# Which of the crystals that contain zinc reaches the wanted bulk modulus

We searched 15 crystals that contain zinc for one with a bulk modulus of 55.5 GPa, to within 5.0 GPa. Candidates were calculated one after the other with SevenNet-0+D3(BJ) in SevenNet 0.13.0.

From earlier calculations, the formation energy of each candidate is known. We list these values here.

| candidate | structure | formation energy (eV/atom) |
|---|---|---|
| Zn2SiSnO6 | R3 | -1.90 |
| MgZnCdO3 | Cm | -1.73 |
| ZnCd2O3 | Imm2 | -1.17 |
| Mg2Zn3Cd2S7 | R3m | -0.97 |
| Sr2ZnTeO6 | C2/m | -2.15 |
| MgZnSn2O6 | Pm | -1.78 |
| ZnGa2SiAs4 | I-42m | -0.23 |
| MgZn4CdO6 | C2 | -1.60 |
| Zn3CdO4 | Cm | -1.35 |
| MgZnSn2O6 | R3 | -1.94 |
| Zn4SiSnO8 | F-43m | -1.74 |
| Mg2Zn3Cd2Se7 | R3m | -0.79 |
| Mg10ZnCdO12 | P-1 | -2.57 |
| Mg2Zn5Te6S | R3m | -0.54 |
| MnZnCd2Te4 | Cm | -0.29 |

In earlier results for crystals that contain zinc, the formation energy and the bulk modulus mostly move in opposite directions, so that a higher formation energy goes with a lower bulk modulus. We use this to pick candidates.

Starting with MnZnCd2Te4, we obtain a bulk modulus of 41.5 GPa. Since the result is too low, we moved to a lower formation energy and calculated Mg2Zn5Te6S (-0.54 eV/atom), obtaining 46.3 GPa. The linear estimate based on the last two results is a formation energy of about -1.02 eV/atom. We therefore calculated Mg2Zn3Cd2S7, whose formation energy of -0.97 eV/atom is the closest among those left, and obtained 64.4 GPa. A linear estimate from the last two results places the target near a formation energy of -0.76 eV/atom. The closest remaining candidate is Mg2Zn3Cd2Se7, at -0.79 eV/atom, which gives 54.1 GPa. The value for Mg2Zn3Cd2Se7, 54.1 GPa, lies within the tolerance of the target, so the search stops here after four runs.